This section records a search for the thickness of a film with (110) faces at which the mean nearest-neighbour distance of InN (zinc blende) equals 2.1372 Å to within 0.0020 Å. All runs used AM05 in SIESTA. The answer has to come from runs at 5.4, 8.9, 12.5 and 16.1 Å, as I cannot run at any other setting.

At 12.5 Å, the first run gives 2.1468 Å. This is above the target. To learn which way to go, I made a second run at 8.9 Å and obtained 2.1372 Å. This is within the tolerance, so I ended the search here.